At which biaxial strain in the (0001) plane does the in-plane stress of WMoSe2S2 (P-6m2) come to 3.182 GPa, within 0.700 GPa? We determine this with rev-vdW-DF2 in CP2K. The available settings are -3, -1.5, +1.5 and +3 %, and no others.

Our first run uses -3 % and returns -8.319 GPa. The current result is too low. It is known that more stretching needs more tensile stress. The search accordingly steps to -1.5 %, where the value becomes -3.927 GPa.

A straight line through the two latest results crosses the target near +0.9 %. We therefore calculate at +1.5 %, the nearest setting, and get 3.502 GPa. The value falls within the tolerance, and the search concludes here.